Using VASP with r2SCAN, we locate the pressure at which Zr (hcp) reaches a volume per atom of 22.994 Å³ to within 0.080 Å³. The available settings are limited to 0, 2, 4 and 8 GPa.

At 0 GPa, the first calculation yields 23.500 Å³. So far the result is too high. From physics, pressure lowers the volume per atom. This points to 4 GPa, and the run gives 22.590 Å³. The last two runs define a straight line that meets the target at about 2.2 GPa. We therefore calculate at 2 GPa, the nearest option, which gives 23.026 Å³. This value is within the tolerance, which ends the search.

We summarize all of these runs in the table below, listed in the order in which they ran.

| pressure (GPa) | volume per atom (Å³) |
|---|---|
| 0 | 23.500 |
| 4 | 22.590 |
| 2 | 23.026 |